For Al8BC5 (R-3m), the strain along [0001] under uniaxial stress giving a transverse strain of 0.15 % within 0.03 % is located with PBEsol calculations in VASP 6.6.1. Computations were restricted to -1.6, -0.8, +0.8 and +1.6 %.

The first run, at -1.6 %, gives 0.30 %. +0.8 % is chosen next because the value is too high and a crystal that is stretched in one direction usually shrinks across it. It gives -0.14 %. A linear estimate from the last two runs puts the target at about -0.78 %. The nearest setting available is -0.8 %, which gives 0.14 %. This meets the target within tolerance, which ends the search.